## Searching crystals of space group Im-3m for a wanted longitudinal speed of sound

I looked for a crystal among 11 crystals of space group Im-3m whose longitudinal speed of sound is 6.75 km/s, allowing 0.10 km/s either way, using r2SCAN in the unnamed code on one candidate at a time. I list the mean nearest-neighbour distance of each candidate here, as known from earlier calculations.

```
candidate  mean nearest-neighbour distance (Å)
AlGa3Co4                                 2.458
WMo3O12                                  1.895
Th4AsP3                                  3.103
La4MgZn3                                 3.293
Al4CoRu3                                 2.556
Y4InCu3                                  3.084
Li4MgHg3                                 2.853
Sc4AlRu3                                 2.803
Al4RhRu3                                 2.581
Al4Ni3Ru                                 2.509
Al4Rh3Ru                                 2.577
```

Earlier results for crystals of space group Im-3m show that those with a larger mean nearest-neighbour distance mostly have a lower longitudinal speed of sound. I use this to guide the choice. The first run, on La4MgZn3, gives 3.63 km/s. The value falls short, so the next candidate is Al4RhRu3, with the smaller mean nearest-neighbour distance of 2.581 Å. I get 6.83 km/s. This crystal meets the target within the tolerance, and I stopped after two runs.